### Looking through crystals that contain carbon for a wanted elastic constant C11

Candidates: 15 crystals that contain carbon. Wanted: an elastic constant C11 of 400.36 GPa, allowing 10.00 GPa. Each is calculated in turn with MACE-MPA-0 in MACE. Formation energy for each candidate, from earlier calculations:

```
candidate,structure,formation energy (eV/atom)
GdB5C,P4mm,-0.37
NbV5C3N3,P3m1,-0.75
Ta3RuC2,P6_3/mmc,-0.50
CeB5C,P4mm,-0.44
ZrHf2C2N,P-3m1,-1.30
Si7C,P-43m,0.17
HfHgCO,P3m1,-0.64
Si5SnPbC5,P3m1,0.17
V5CN4,R-3m,-0.92
Hf5CN4,R-3m,-1.68
Ti2Si3C5,R3m,-0.17
HfTi3Al2C2,P3m1,-0.71
Si3GeC,R3m,0.32
Mn4AlGaC2,P-6m2,-0.22
Zr2CO,P4/mmm,-1.77
```

Past results for crystals that contain carbon: where the formation energy is higher, the elastic constant C11 is mostly lower. Choosing candidates on that basis.

1. First candidate: Si7C, elastic constant C11 112.78 GPa.
2. Result below target. Next candidate ZrHf2C2N, whose formation energy of -1.30 eV/atom is lower. It gives 526.14 GPa.
3. The last two results, joined by a straight line, meet the target at a formation energy of about -0.85 eV/atom. Of the remaining crystals, V5CN4 (-0.92 eV/atom) is closest. It gives 401.44 GPa.

This crystal meets the target of 400.36 GPa. Search ended after three runs.